Using SCAN in GPAW, the biaxial strain in the (110) plane was adjusted from run to run to bring the minimum direct gap of In2AsP (P-4m2) to 0.468 eV, within 0.004 eV. Structures were taken as relaxed with PBEsol prior to the calculations reported here. The available settings are limited to -0.8, 0, +0.8 and +1.6 %.

The first run, at +1.6 %, gives 0.272 eV. An undershoot at the very first run, which used the outermost setting, leaves a single direction open. Moving one step in that direction, to 0 %, gives 0.459 eV. Moving further in the same direction, to −0.8 %, gives 0.470 eV. That lies close enough to 0.468 eV, and the search stops after three runs.